Finding a target density among crystals of two elements

Among 11 crystals of two elements, I searched for the one whose density is 7.53 g/cm³, with a tolerance of 0.20 g/cm³. I calculated the density for each candidate in turn using PBEsol in VASP 6.6.1.

I started from the known mean atomic mass of the candidates, listed below.

| candidate | structure | mean atomic mass (u) |
|---|---|---|
| MnO | P4_2/mmc | 35.47 |
| SiGe | P6_3/mmc | 50.36 |
| Pb3C | Pm | 158.40 |
| Mn3C4 | Immm | 30.41 |
| GeH4 | Cmcm | 15.33 |
| AlCu3 | Fm-3m | 54.41 |
| ErZn | CsCl type | 116.32 |
| VPt | CsCl type | 123.01 |
| Al2Te3 | I4_1md | 87.35 |
| PO2 | fluorite | 20.99 |
| FeSb3 | Im-3 | 105.28 |

My choice was guided by a trend in earlier results for crystals of two elements: those with a higher mean atomic mass mostly also have a higher density.

1. My first calculation was for Mn3C4, with a result of 6.67 g/cm³.
2. Because the result was too low, I looked for a higher mean atomic mass and chose SiGe at 50.36 u. I got 3.94 g/cm³.
3. Against my expectation, SiGe moved the result away from the target. So other things besides the mean atomic mass must play a role, and I carried on. To bring the result up, I went to ErZn, which has a higher mean atomic mass (116.32 u). Its result was 8.96 g/cm³.
4. I drew a straight line through my last two results, which reaches the target at a mean atomic mass of roughly 97.53 u. I therefore chose FeSb3, whose mean atomic mass is 105.28 u, and got 7.56 g/cm³.

This crystal is the one I was looking for, so the search ended there.